**Searching crystals of two elements for a given band gap**

The question is which of 13 crystals of two elements has a band gap of 1.978 eV, within 0.100 eV. The band gap is calculated for one candidate at a time with TASK in GPAW 26.7.0. For the structures themselves, a relaxation with r2SCAN+D3(BJ) was done first, and these calculations start from it. The table below lists the mean atomic mass of each candidate, which is known in advance.

```
candidate  structure  mean atomic mass (u)
WS2         P6_3/mmc                  82.7
GeS2        P4_2/nmc                  45.6
ZnTe            R-3m                  96.5
BeS            P-3m1                  20.5
SnSe2      CdI2 type                  92.2
PtS2       CdI2 type                  86.4
TeI2          rutile                 127.1
HgTe          P3_221                 164.1
Bi2S3           Pnnm                 102.8
SeI2          rutile                 110.9
InSe             R3m                  96.9
Sb2S3           Pnma                  67.9
MgTe            R-3m                  76.0
```

Earlier results show that, for crystals of two elements, those with a higher mean atomic mass mostly have a smaller band gap. The choice of candidates follows this. The first candidate is Bi2S3, with a band gap of 1.385 eV. That is too low, so the next candidate should have a lower mean atomic mass: WS2, with 82.7 u. It gives 1.330 eV. The rule of thumb fails for WS2, whose result is further off. The mean atomic mass is only part of the picture, so the search continues. Since the result is too low, I moved to a crystal with a lower mean atomic mass, namely Sb2S3 (67.9 u), which gives 1.959 eV. This crystal matches the target within tolerance, which ends the search.